## Finding the thickness of a film with (001) faces at which MgF2 (rutile) reaches a target minimum direct gap

I looked for the thickness of a film with (001) faces that brings the minimum direct gap of MgF2 (rutile) to 6.108 eV, within 0.008 eV, using PBEsol in GPAW and trying one setting after another. I should add that I can only run the calculations at 4.6, 7.6, 10.7 and 13.7 Å and at nothing in between.

The first setting was 7.6 Å, with a result of 6.029 eV. The value was too low. A single run says nothing about the direction, so the second run went to 4.6 Å, where the result was 5.743 eV. This was in the wrong direction, so I switched to 10.7 Å, on the other side, and got 6.087 eV. The value moved toward the target without reaching it, so the next run was at 13.7 Å, further in the same direction, and came out at 6.106 eV. Since this lies within the tolerance, the search was complete after four runs.